This section determines the biaxial strain in the (001) plane for which AgI (zinc blende) attains a volume per atom of 36.233 Å³, to within 0.050 Å³, using GFN1-xTB calculations in tblite. Only the settings -3, -1.5, 0, +1.5 and +3 % are available for the runs.

The first calculation, at 0 %, gives 35.967 Å³.

So far the value is too low. Since stretching a crystal usually gives it more volume, the next setting should lie on the side that corrects this, and +1.5 % was chosen. It gave 36.206 Å³.

This result lies close enough to the target, so no further runs are needed.